For FeNi (P4/mmm), we seek the pressure that brings the Fermi velocity to 4.474 ×10⁵ m/s, allowing a deviation of 0.003 ×10⁵ m/s. The values come from FLEUR MaX-R8.1 calculations with WC. Relaxation of the crystal structures had been carried out with PBEsol before the present calculations. Calculations are available at 0, 2, 4 and 8 GPa and at no other settings.

A first calculation is made at 0 GPa and returns 4.481 ×10⁵ m/s. The first run was placed at one end of the range of settings, and its result came out too high. Only settings on one side are left to try, so the search moves to 2 GPa, which gives 4.473 ×10⁵ m/s. With this result inside the tolerance, the search stops here, having taken two runs.